For CuAuSb (Pmm2), where does the density hit 11.65 g/cm³, to within 0.01 g/cm³, as we vary the biaxial strain in the (001) plane? We find out with PBEsol in the unnamed plane-wave code. Keep in mind, though, that runs are possible at -1.5, -1, -0.5 and 0 % and nowhere in between.

The first run is at 0 %, and it comes out at 11.56 g/cm³.

What we have so far is too low. Physics helps here: stretching a crystal usually lowers its density. Following that, the next setting is -0.5 %, and it gives 11.59 g/cm³.

Drawing a straight line through the last two points puts the target near -1.50 %, so we go to -1.5 %, the closest available setting, and get 11.65 g/cm³.

That does it: at -1.5 % we get 11.65 g/cm³, which meets the target of 11.65 g/cm³, after three runs.